**Screening crystals of space group I4/mmm for a target longitudinal speed of sound**

The aim is to identify which of 13 crystals of space group I4/mmm has a longitudinal speed of sound of 5.5 km/s, within 0.2 km/s. The longitudinal speed of sound is calculated for one candidate at a time, using PET-OMAD-S in UPET 0.3.1. The table below gives the known mean atomic mass of every candidate.

```json
[
  {"candidate": "Ca4P2O", "mean atomic mass (u)": 34.0},
  {"candidate": "WMo2", "mean atomic mass (u)": 125.2},
  {"candidate": "TlPd3", "mean atomic mass (u)": 130.9},
  {"candidate": "Y2Sc2GaN5", "mean atomic mass (u)": 40.7},
  {"candidate": "Ti2Zn5Ir", "mean atomic mass (u)": 76.9},
  {"candidate": "Y2Sc2AlN5", "mean atomic mass (u)": 36.5},
  {"candidate": "CaNi2Ge2", "mean atomic mass (u)": 60.5},
  {"candidate": "Ta3W2C5", "mean atomic mass (u)": 97.1},
  {"candidate": "Ti2WN3", "mean atomic mass (u)": 53.6},
  {"candidate": "ZrTi2CN2", "mean atomic mass (u)": 37.8},
  {"candidate": "Y2Sc2InN5", "mean atomic mass (u)": 45.3},
  {"candidate": "W2Ge", "mean atomic mass (u)": 146.8},
  {"candidate": "Ti2Ag", "mean atomic mass (u)": 67.9}
]
```

In earlier results for crystals of space group I4/mmm, those with a higher mean atomic mass have mostly shown a lower longitudinal speed of sound. The search makes use of this relation when selecting candidates.

1. The first calculation is carried out for Ta3W2C5 and yields a longitudinal speed of sound of 5.9 km/s.
2. The target has been exceeded, which calls for a higher mean atomic mass. The next candidate is WMo2, with 125.2 u, and the result is 5.5 km/s.

With this result the search is complete after two runs. The crystal matches 5.5 km/s within the tolerance.